We look for the number of layers that brings the minimum direct gap of Ga2TeSe (R3m) to 0.902 eV, within 0.040 eV, using PBE+D3 calculations in VASP. The geometries come from a prior relaxation with PBE+D3(BJ). Only the settings 1, 2, 3 and 4 layers are available for runs.

The first run, at 4 layers, gives 0.406 eV.

Since the first run sat at one end of the range and came out too low, only the settings on the opposite side are left. 2 layers is next and gives 0.909 eV.

This matches the target of 0.902 eV within the tolerance, so the search ends after two runs.